Which of 9 crystals that contain tin has a minimum direct gap of 2.98 eV, within 0.10 eV? We calculate the minimum direct gap with LDA in VASP 6.6.1, one candidate at a time. All structures were relaxed with PBEsol before these calculations.

Already known for each candidate is the mean atomic mass, listed here:

```
candidate,structure,mean atomic mass (u)
Sr2ZrSnO6,Pmm2,48
BaCaSn2O6,P4/mmm,51
Si2SnO6,C2,30
Mg2Sn2SeS3,Pm,58
SnO2,Pa-3,50
Sr4TiSnO8,C2/m,46
Si3GeSn,Cm,55
CdSnF6,R-3,43
Ba3Sn2O7,I4/mmm,63
```

The choice follows a trend seen in earlier results for crystals that contain tin. Those with a higher mean atomic mass mostly have a smaller minimum direct gap.

For SnO2, the first candidate, the calculation gives 1.01 eV.

The result falls short of the target. We move to a lower mean atomic mass and pick CdSnF6 (43 u), which gives 3.80 eV.

From a straight line through the last two points, the target falls at a mean atomic mass of about 45 u. We take Sr4TiSnO8 (46 u), the nearest one left, and get 3.25 eV.

The linear estimate from the last two results is a mean atomic mass of about 47 u. The nearest remaining candidate is Sr2ZrSnO6, at 48 u, which gives 3.00 eV.

That is within the tolerance, so this crystal is the one sought. The search stops here.